### Locating the thickness of a film with (110) faces at which CdO (zinc blende) attains a given electron affinity

The thickness of a film with (110) faces at which the electron affinity of CdO (zinc blende) attains 5.199 eV, within 0.030 eV, was located by means of LDA calculations in GPAW with local orbitals. All calculations were carried out on structures relaxed beforehand with PBEsol. Runs are available at 5.4, 7.2, 9 and 10.7 Å and at no other settings.

We began at 7.2 Å, which yielded 5.550 eV. As this exceeds the target and the direction of change was not yet known, we performed a further calculation at 10.7 Å, which yielded 5.723 eV. The step took the value away from the target. A run on the other side, at 5.4 Å, returned 5.194 eV. With this value inside the tolerance, the search was concluded.